The question is which of 11 crystals that contain silicon has a maximum zone-centre phonon frequency without LO shift of 370 cm⁻¹, to within 4 cm⁻¹. To answer it, we calculate the maximum zone-centre phonon frequency without LO shift candidate by candidate, using PBEsol in the unnamed code. From earlier calculations we already know the mean nearest-neighbour distance of each candidate. Here they are:

| candidate | mean nearest-neighbour distance (Å) |
|---|---|
| VWSi2Ge2 (Amm2) | 2.6032 |
| Ti3Nb3Si4 (Amm2) | 2.4981 |
| HfNbSi2 (Immm) | 2.6272 |
| TaNbSi2 (Immm) | 2.5807 |
| Si3Ge3Sn2 (P3m1) | 2.4653 |
| SrMg2Si2 (P-3m1) | 2.7974 |
| La2Fe3Ru3Si4 (P2/m) | 2.4792 |
| SiGe9 (I-4m2) | 2.4407 |
| Si7Ge (Amm2) | 2.3562 |
| ZrTaSi (Ima2) | 2.6532 |
| TiPd3Si8 (Pm-3m) | 2.5047 |

To choose well, we use what earlier results show for crystals that contain silicon, namely that a larger mean nearest-neighbour distance mostly comes with a lower maximum zone-centre phonon frequency without LO shift.

Our first candidate, SiGe9, gives 388 cm⁻¹.

Since the result is too high, the next candidate should have a larger mean nearest-neighbour distance. We take La2Fe3Ru3Si4 (2.4792 Å) and get 450 cm⁻¹.

Here the rule of thumb fails, since La2Fe3Ru3Si4 gives a value further from the target. The mean nearest-neighbour distance is not all that matters, so we keep searching. We are above the target, which points to a larger mean nearest-neighbour distance. The next candidate is HfNbSi2, with a mean nearest-neighbour distance of 2.6272 Å, and it gives 364 cm⁻¹.

If we draw a straight line through the last two results, the target falls at a mean nearest-neighbour distance of about 2.6169 Å. The closest remaining candidate is VWSi2Ge2 (2.6032 Å), which gives 371 cm⁻¹.

This is the one we were after, with the target of 370 cm⁻¹ met, and the search ends after four runs.